Worked exercise: from a list of 12 crystals of space group R3, identify one with a band gap of 5.011 eV, give or take 0.200 eV. The calculations use r2SCAN in VASP and are done one by one. It should be borne in mind that the atomic positions and cell shapes come from a prior relaxation with PBE. The mean atomic mass of each candidate is already known and is given in the table below.

| candidate | mean atomic mass (u) |
|---|---|
| Lu2ScAlO6 | 52 |
| MgSO | 24 |
| MgTeO | 56 |
| MgSeO | 40 |
| Ag2WSnS6 | 71 |
| KNaP2O6 | 22 |
| Cu2MoSnTe6 | 111 |
| TiAl3O6 | 22 |
| SrSc2SnO6 | 39 |
| AgAu3Sn4 | 147 |
| Mg2GeSnO6 | 34 |
| Ca3SiGe5 | 57 |

Among crystals of space group R3, a higher mean atomic mass has mostly gone with a smaller band gap in earlier results, and this guides which candidate to try. Take MgSO first. Its calculated band gap is 2.474 eV. The result is below the target. The next candidate should have a lower mean atomic mass, and KNaP2O6, at 22 u, gives 5.057 eV. This crystal is therefore the one we wanted, found after two runs.